Finding a crystal with a given maximum zone-centre phonon frequency without LO shift among crystals with the antifluorite structure

Here is a search problem. Which of these 12 crystals with the antifluorite structure has a maximum zone-centre phonon frequency without LO shift of 280.3 cm⁻¹ to within 10.0 cm⁻¹? We answer it with SevenNet at the SevenNet-l3i5 level, one candidate after another. For each candidate, the volume per atom is known from earlier calculations and is shown in the table.

```json
[
  {"candidate": "V2Ni", "volume per atom (Å³)": 14.224},
  {"candidate": "Ni2Si", "volume per atom (Å³)": 12.496},
  {"candidate": "Ta2Ni", "volume per atom (Å³)": 17.112},
  {"candidate": "Ti2Ni", "volume per atom (Å³)": 16.498},
  {"candidate": "Li2Se", "volume per atom (Å³)": 18.565},
  {"candidate": "Pt2Si", "volume per atom (Å³)": 15.776},
  {"candidate": "Ba2Si", "volume per atom (Å³)": 43.876},
  {"candidate": "Mg2Si", "volume per atom (Å³)": 21.444},
  {"candidate": "Al2Mo", "volume per atom (Å³)": 19.181},
  {"candidate": "Co2Si", "volume per atom (Å³)": 12.050},
  {"candidate": "Li2O", "volume per atom (Å³)": 8.395},
  {"candidate": "Na2Se", "volume per atom (Å³)": 26.734}
]
```

Among crystals with the antifluorite structure, a larger volume per atom has mostly gone with a lower maximum zone-centre phonon frequency without LO shift in earlier results, which tells us where to look.

The first candidate is Ti2Ni. Its maximum zone-centre phonon frequency without LO shift comes out as 207.2 cm⁻¹. This is too low, so a crystal with a smaller volume per atom is chosen next: Co2Si, with a volume per atom of 12.050 Å³. It gives 456.0 cm⁻¹. A linear estimate from the last two results suggests a volume per atom of roughly 15.191 Å³. We take Pt2Si, whose volume per atom of 15.776 Å³ is nearest, and get 279.8 cm⁻¹. So this crystal is the one we were looking for.